The target is a volume per atom of 15.560 Å³, within 0.200 Å³, among 13 crystals that contain hafnium. The volume per atom is obtained for one candidate at a time from r2SCAN calculations in GPAW. For all candidates, the mean atomic mass is available beforehand. The values are as follows.

```
candidate              mean atomic mass (u)
Hf2TaNb2C5 (C2/m)                      78.4
Hf2TaNbC4 (C2/m)                       84.9
HfTiIr6 (Fm-3m)                       172.5
HfWO4 (P2_1)                           71.1
Hf3Ge3N8 (C2)                          61.8
HfTiW2Si4 (Pmm2)                       88.3
HfSiO4 (P-4m2)                         45.1
HfPdSi (half-Heusler)                 104.3
Hf2TiCN2 (P-3m1)                       74.1
SrHfAl2O6 (P4/mmm)                     41.6
HfV2 (cubic Laves)                     93.5
HfO2 (P4_2/mnm)                        70.2
Hf2NbNiSi4 (Pm)                        77.6
```

Among crystals that contain hafnium, a higher mean atomic mass has mostly gone with a larger volume per atom in earlier results, and the search makes use of this.

Starting with HfWO4, the calculation gives a volume per atom of 10.910 Å³.

Since the value is too low, a candidate with a higher mean atomic mass follows, namely HfPdSi with 104.3 u. The calculation gives 18.413 Å³.

A straight line through the last two results puts the target at a mean atomic mass of about 91.7 u. HfV2 comes nearest among those left, at 93.5 u. It gives 16.327 Å³.

A straight line through the last two results puts the target at a mean atomic mass of about 89.5 u. Of the remaining candidates, HfTiW2Si4 comes nearest (88.3 u), and it gives 15.591 Å³.

This crystal is therefore the one sought, and the search ends.